A target minimum direct gap among crystals that contain aluminium

Which of 12 crystals that contain aluminium has a minimum direct gap of 0.789 eV, within 0.100 eV? We calculate the minimum direct gap for one candidate at a time with PBE in VASP. The mean nearest-neighbour distance of every candidate is known from earlier calculations. The table lists them.

```
candidate           mean nearest-neighbour distance (Å)
ScAlO3 (R-3c)                                      1.93
Al2In4AsP5 (Pm)                                    2.48
AlInAs2 (P3m1)                                     2.53
Al7BN8 (P3m1)                                      1.83
LaZrAlPbO6 (F-43m)                                 2.11
Al4InAs2P3 (R3m)                                   2.42
YScAl2N4 (R-3m)                                    2.17
Al6As5P (P3m1)                                     2.45
AlGa3As3P (Amm2)                                   2.44
InAlSb2 (P-4m2)                                    2.75
Al2GaF9 (P4/mmm)                                   1.84
Al2InN3 (P3m1)                                     1.93
```

In crystals that contain aluminium, a larger mean nearest-neighbour distance tends to come with a smaller minimum direct gap. Earlier results show this, and it steers the next pick.

We start with Al2GaF9, which gives 5.882 eV. The value is too high. Next comes InAlSb2, whose mean nearest-neighbour distance is larger, at 2.75 Å. It gives 0.266 eV. That is too low. So we take a crystal with a smaller mean nearest-neighbour distance: AlInAs2, at 2.53 Å. It gives 0.366 eV. This lies below the target. We move to a smaller mean nearest-neighbour distance and pick Al6As5P (2.45 Å). It gives 1.651 eV. Assuming a straight line through the last two results, the target lies at a mean nearest-neighbour distance of about 2.50 Å. We pick Al2In4AsP5, whose mean nearest-neighbour distance of 2.48 Å is closest, and get 0.795 eV. This crystal fits. No further candidate is needed.